Which of 11 crystals of three elements has a mean nearest-neighbour distance of 2.036 Å, within 0.030 Å? The mean nearest-neighbour distance is computed one candidate at a time with PBEsol in VASP 6.6.1. Each candidate's mean atomic mass is known in advance:

| candidate | mean atomic mass (u) |
|---|---|
| TaNb3N4 (Fmm2) | 64.5 |
| LaAl3C3 (P6_3/mmc) | 36.6 |
| LaInO3 (Imma) | 60.3 |
| Li3GaN2 (I4_1/amd) | 19.8 |
| ZrSn3C4 (P-43m) | 61.9 |
| NaNbO3 (Amm2) | 32.8 |
| Si5Sn2Pb (Cmm2) | 73.1 |
| Fe2CoNi (P3m1) | 57.3 |
| BaZr3O6 (P4/mmm) | 50.7 |
| InAu4Sn (C2) | 170.2 |
| GaSnTe2 (P4/mmm) | 110.9 |

Earlier results for crystals of three elements show that a higher mean atomic mass mostly goes with a larger mean nearest-neighbour distance, which guides the choice here.

InAu4Sn goes first and gives a mean nearest-neighbour distance of 2.832 Å.

Above the target. A lower mean atomic mass is tried with Si5Sn2Pb (73.1 u), which gives 2.481 Å.

Too high. A lower mean atomic mass should help, so Li3GaN2 (19.8 u) comes next and yields 1.905 Å.

By a linear estimate the target needs a mean atomic mass of about 31.9 u. I ran NaNbO3 (32.8 u), the nearest remaining, and got 2.016 Å.

It matches 2.036 Å, which ends the search after four runs.